Searching point defects in crystals that contain carbon for a wanted maximum gap near the Fermi level

This search asks which of 8 point defects in crystals that contain carbon reaches a maximum gap near the Fermi level of 0.43 eV, within 0.05 eV. We use r2SCAN+D4 in the unnamed plane-wave code and calculate one candidate at a time.

The following table gives, for each candidate, the change in volume per atom found in earlier calculations.

```json
[
  {"candidate": "CaC2", "crystal structure": "C2/m", "defect": "B-doped, cell of 24 atoms", "change in volume (%)": 1.1},
  {"candidate": "LiC2O2", "crystal structure": "C2/m", "defect": "P-doped, cell of 50 atoms", "change in volume (%)": 3.3},
  {"candidate": "B3PC6N2", "crystal structure": "P1", "defect": "S-doped, cell of 48 atoms", "change in volume (%)": 3.2},
  {"candidate": "CdCN2", "crystal structure": "R-3m", "defect": "6.25% Ga", "change in volume (%)": -1.3},
  {"candidate": "CuBC4N4", "crystal structure": "P-43m", "defect": "Al-doped, cell of 40 atoms", "change in volume (%)": -1.3},
  {"candidate": "SiC", "crystal structure": "R3m", "defect": "14.3% Bi", "change in volume (%)": 15.8},
  {"candidate": "Si2CO6", "crystal structure": "C2", "defect": "N-doped, cell of 54 atoms", "change in volume (%)": 1.3},
  {"candidate": "ZnCN2", "crystal structure": "I-42d", "defect": "Ga-doped, cell of 48 atoms", "change in volume (%)": -0.7}
]
```

Earlier results for point defects in crystals that contain carbon show that those with a larger change in volume per atom mostly have a smaller maximum gap near the Fermi level. We used this to guide our choice of candidates.

Our first choice is Al-doped CuBC4N4, with a calculated maximum gap near the Fermi level of 2.40 eV. That lies above the target, so we move to SiC with 14.3% Bi, which has a larger change in volume per atom of 15.8 %. The calculation gives 0.44 eV. That matches the target of 0.43 eV, and so this crystal is the one sought. The search took two runs in total.